Here the candidates are 9 crystals of space group Pm-3 that contain molybdenum, and the target is a formation energy of −0.200 eV/atom within 0.008 eV/atom. We compute it with PBE in Quantum ESPRESSO 7.5 for one crystal at a time. The volume per atom of every candidate is already known from previous calculations. The values are collected here:

```
candidate  volume per atom (Å³)
AlMo6Ge                   15.26
GaMo6As                   15.21
GaMo6Sb                   16.00
GaMo6P                    14.80
PtIrMo6                   15.63
GaMo6Bi                   16.43
CoIrMo6                   15.07
AlGaMo6                   15.29
AlMo6Si                   15.01
```

Among crystals of space group Pm-3 that contain molybdenum, a larger volume per atom has so far mostly gone with a higher formation energy. This guides the choice of the next candidate.

The first candidate is GaMo6Sb, and its formation energy comes out as −0.025 eV/atom. The value exceeds the target. Next is AlGaMo6, with a smaller volume per atom, namely 15.29 Å³. The calculation gives −0.200 eV/atom. This is the crystal that meets the target of −0.200 eV/atom, so the search is complete.